### Searching crystals that contain zinc for a chosen density

Among 13 crystals that contain zinc, we look for one with a density of 5.203 g/cm³, to within 0.100 g/cm³. Each candidate is calculated in turn with Stillinger-Weber, using LAMMPS 22 Jul 2025. Each candidate's mean atomic mass is known in advance. Here they are.

<table>
<tr><th>candidate</th><th>mean atomic mass (u)</th></tr>
<tr><td>Zn3HgSe4 (Pm)</td><td>89</td></tr>
<tr><td>ZnCd3HgSe5 (Cc)</td><td>100</td></tr>
<tr><td>Zn2Hg4Te3Se3 (Pm)</td><td>129</td></tr>
<tr><td>ZnHg3Se2S2 (Pmm2)</td><td>111</td></tr>
<tr><td>Zn2SeS (P-4m2)</td><td>60</td></tr>
<tr><td>Zn3CdSe2S2 (Fmm2)</td><td>66</td></tr>
<tr><td>Zn6Te5Se (C2)</td><td>92</td></tr>
<tr><td>ZnCdSe2 (R3m)</td><td>84</td></tr>
<tr><td>ZnCdTeSe (Pm)</td><td>96</td></tr>
<tr><td>Zn3Cd2Te2S3 (R3m)</td><td>77</td></tr>
<tr><td>ZnCd3S4 (Cm)</td><td>66</td></tr>
<tr><td>Zn2Cd3SeS4 (R3m)</td><td>68</td></tr>
<tr><td>Zn2Cd2TeSe2S (Pmm2)</td><td>84</td></tr>
</table>

For crystals that contain zinc, earlier results suggest that where the mean atomic mass is higher, the density is mostly higher as well. That points us toward the next candidate.

First we calculate ZnCdTeSe and obtain 5.705 g/cm³. We are above the target, so we move to a lower mean atomic mass and take ZnCdSe2 (84 u). The result is 5.558 g/cm³. Too high. The next candidate, Zn3Cd2Te2S3, has a lower mean atomic mass of 77 u and gives 5.134 g/cm³. This is the crystal we were looking for, and the search ends here.